The biaxial strain in the (010) plane at which AlGa3O6 (Cm) has a minimum direct gap of 2.70 eV (tolerance 0.01 eV) is determined from a series of PBEsol calculations with ABINIT. Calculations are available only at -1.5, -1, -0.5 and 0 %.

Run 1: 0 %, result 2.67 eV.

Run 1 was placed at a boundary setting and returned a value below the target. All remaining candidates lie on one side of it. The next run, at -0.5 %, returned 2.71 eV. This is within the tolerance of the target, and the search ends.